Which of 15 films that contain iridium has a work function of 6.03 eV, within 0.07 eV? To find out, the work function is calculated with r2SCAN in the unnamed plane-wave code, one candidate at a time.

Previous calculations supply the starting point here, namely the mean nearest-neighbour distance of each candidate:

| candidate | crystal structure | film | mean nearest-neighbour distance (Å) |
|---|---|---|---|
| Rh5Ir(100) | – | 13 Å, Rh at the surface | 2.655 |
| LaIrGe3(100) | I4mm | 4.5 Å | 2.607 |
| ZnAlIr4B4(110) | C2/m | 11.3 Å | 2.172 |
| Al5Cu5Ag3Ir2(100) | – | 8 Å, Ir at the surface | 2.525 |
| Ir3Si2C(100) | – | 8 Å, C at the surface | 2.194 |
| IrO2(110) | rutile | 16.0 Å | 1.953 |
| AlIr3Si2(100) | – | 8 Å, Al at the surface | 2.409 |
| Al3Ga3Cu3Ir(11-20) | – | 8 Å, Ga at the surface | 2.452 |
| Al4CoIr2(0001) | R-3m | 19.9 Å | 2.490 |
| Al2CoIr(110) | – | 8 Å, Al at the surface | 2.479 |
| Mn3Al3Ir2(0001) | – | 8 Å, Al at the surface | 2.447 |
| CoIrSiGe(100) | P2_1 | 14.1 Å | 2.360 |
| YIr2Si2(100) | I4/mmm | 6.0 Å | 2.489 |
| Lu4Zn2CuIr(10-10) | R-3m | 4.1 Å | 2.726 |
| IrWO4(001) | P2_1/c | 5.2 Å | 1.874 |

Earlier results for films that contain iridium offer a useful guide: among them, a larger mean nearest-neighbour distance mostly goes with a smaller work function. That pattern shapes the choice of which candidate to try.

For Ir3Si2C(100), the first crystal tried, the result is 5.25 eV. The value lies below the target. A smaller mean nearest-neighbour distance is needed, and IrO2(110), with 1.953 Å, gives 6.02 eV. The result sits close enough to the target to settle the matter, and the search ends with this crystal after two runs.